### Which of the crystals of four elements comes closest to the wanted elastic constant C33

The search concerns 12 crystals of four elements. The aim is to find one with an elastic constant C33 of 124.4 GPa ± 20.0 GPa, calculating the candidates one at a time with PET-OMat-S in UPET. Values of the mean nearest-neighbour distance from earlier calculations are given below for all candidates.

```
candidate            mean nearest-neighbour distance (Å)
CuIrSbAs (P3m1)                                    2.596
Hf2NbCN2 (P3m1)                                    2.233
Hf2NiPtGe2 (P-4m2)                                 2.593
Zn4CdAu2Pd (R-3m)                                  2.680
Hf2WMoN4 (P4mm)                                    2.183
LaCeRu2Sn2 (P-6m2)                                 2.890
Ta2VMoSi8 (P4/mmm)                                 2.602
Ti2CrSiC4 (P3m1)                                   1.947
Al6CoPtRu4 (P4/mmm)                                2.570
TiNiBi2S6 (R3)                                     2.458
Hf2Nb2VN5 (I4/mmm)                                 2.152
ZnCdHg2S4 (P3m1)                                   2.498
```

For crystals of four elements, earlier results indicate that the elastic constant C33 is mostly lower where the mean nearest-neighbour distance is larger. This serves as a guide.

1. For the first candidate, Ta2VMoSi8, the calculated elastic constant C33 is 382.4 GPa.
2. Since the value is too high, the search moves to a larger mean nearest-neighbour distance. LaCeRu2Sn2, with 2.890 Å, gives 59.5 GPa.
3. This is too low, so a crystal with a smaller mean nearest-neighbour distance is next: Zn4CdAu2Pd, with 2.680 Å. It gives 137.4 GPa.

The result matches the target of 124.4 GPa within the tolerance. This crystal is the one looked for.